Which of 10 crystals of space group P3_121 that contain oxygen has a minimum direct gap of 3.41 eV, within 0.20 eV? The minimum direct gap is calculated with HSE06@PBE in GPAW, one candidate at a time. A separate method, PBEsol, was used to relax the structures first. We already know the mean atomic mass of all candidates. Here it is:

| candidate | mean atomic mass (u) |
|---|---|
| InAsO4 | 42.3 |
| InSbO4 | 50.1 |
| SiO2 | 20.0 |
| In2O3 | 55.5 |
| InPO4 | 35.0 |
| B2O3 | 13.9 |
| CO2 | 14.7 |
| GaAsO4 | 34.8 |
| HfO2 | 70.2 |
| SrLi2SiO4 | 24.2 |

Earlier results for crystals of space group P3_121 that contain oxygen show a pattern. Those with a higher mean atomic mass mostly have a smaller minimum direct gap. That helps steer the search. The first calculation is for SrLi2SiO4. It yields 6.72 eV. The result is too high. The next pick is InSbO4, with a higher mean atomic mass of 50.1 u. It returns 3.33 eV. That makes this crystal the answer. It took two runs to find it.